**Finding the strain along [001] under uniaxial stress that gives Sc2TeO2 (I4/mmm) a set density**

The task: find the strain along [001] under uniaxial stress that gives Sc2TeO2 (I4/mmm) a density of 5.102 g/cm³, within 0.007 g/cm³. We calculate with PBE in CP2K. Our data set gives results at -2, -1, 0, +1 and +2 % only.

We begin with 0 %. This gives 5.069 g/cm³. Physics points the way here: stretching a crystal usually lowers its density. With the value too low, we pick −1 %. The result is 5.104 g/cm³. This is close enough. We end the search here.